My aim was to find a crystal among 11 films that contain tellurium with an ionisation energy of 4.6 eV, allowing a deviation of 0.1 eV. Each candidate was calculated separately with PBEsol in VASP.

The following table shows the mean nearest-neighbour distance of the candidates, as known from earlier calculations.

```
candidate          crystal structure    film  mean nearest-neighbour distance (Å)
GaInTeS(100)                  Pmn2_1   8.2 Å                               2.5791
SnPbTeSe(11-20)                  R3m   8.8 Å                               2.8426
ZnCdTe2(11-20)                   R3m   4.4 Å                               2.6119
MnCdTe2(11-20)                  P3m1   9.0 Å                               2.6894
Cd2HgTe2Se(11-20)               P3m1   6.7 Å                               2.6951
CdTe(110)                zinc blende  11.5 Å                               2.7772
MgZnHgTe3(11-20)                P3m1   6.7 Å                               2.6822
Zn2TeS(11-20)                   P3m1   8.1 Å                               2.3537
Pb5Te2Se2S(11-20)                R3m   6.6 Å                               2.7990
Hg5TeSe2S2(100)                 Imm2   6.5 Å                               2.5800
SrGeTeO6(11-20)                 P312   5.1 Å                               1.8847
```

For films that contain tellurium, earlier results suggest that the ionisation energy is mostly lower when the mean nearest-neighbour distance is larger. I used this rule to pick candidates.

The search started with MnCdTe2(11-20), whose ionisation energy turned out to be 4.8 eV. Since the result was above the target, I moved to a larger mean nearest-neighbour distance and tried Pb5Te2Se2S(11-20) (2.7990 Å), which gave 4.6 eV. I reached the target with Pb5Te2Se2S(11-20) at 4.6 eV, after two runs.